Calculations at the PBEsol level with VASP were used to find the thickness of a film with (010) faces for which the mean nearest-neighbour distance of Ni2Pd3PtSi3 (Amm2) equals 2.3099 Å to within 0.0020 Å. No runs are possible at settings other than 5.3, 10.6, 15.9 and 21.1 Å.

A value of 2.3455 Å resulted from the initial run at 21.1 Å. The first run sat at the edge of the available settings and exceeded the target. The search therefore moved inward to 15.9 Å, where the result was 2.3415 Å. The direction of the last step was correct, but a larger change was needed. At 10.6 Å, a value of 2.3349 Å was found. The last step went in the right direction but not far enough, so 5.3 Å was tried next. It gave 2.3104 Å. The target of 2.3099 Å is thus met within the tolerance, and the search was concluded after four runs.